We search for the biaxial strain in the (100) plane that brings the in-plane stress of HfRh3Ir3As4 (Amm2) to -4.70 GPa within 0.40 GPa, using PBE in GPAW. We can run calculations only at -2, -1, +1 and +2 %.

The search begins at -1 %, which gives -2.05 GPa. The current result is too high, and more stretching needs more tensile stress. The search therefore tries -2 % next and obtains -4.50 GPa. This is close enough to -4.70 GPa to meet the tolerance, so no further runs follow.